# A wanted effective electron mass among crystals that contain aluminium

We calculate the effective electron mass of 15 crystals that contain aluminium one after another, with LDA in CP2K, until one lands within 0.02 mₑ of 0.72 mₑ.

From earlier calculations, the candidates have the following band gaps:

```
candidate     structure  band gap (eV)
ZnAlInO4            R3m          1.850
ScAlIn2N4            Pm          1.311
Al2In3P5           Imm2          1.210
AlGaIn4As2P4       C222          0.608
AlGa4N5           I-4m2          2.235
AlInO3              R32          2.527
Al4As3P             R3m          1.380
ScAlN2            P-6m2          1.615
MgAlGa3CdS8         R3m          1.387
GaAlSb2          Pmn2_1          0.476
Al5BiSb4            R3m          1.030
ScAlO3         P6_3/mmc          2.696
AlIn6P7           I-4m2          0.804
Sc3AlGa4As8          Pm          0.778
Al4AsP3           P-43m          1.223
```

Among crystals that contain aluminium, earlier results show that a larger band gap mostly goes with a larger effective electron mass. This guides the choice.

For Al4AsP3, the first candidate, the calculation gives 0.30 mₑ.

The result stays under the target. The next candidate, ScAlO3, has a larger band gap (2.696 eV) and gives 0.72 mₑ.

This is the crystal sought. The search takes two runs in all.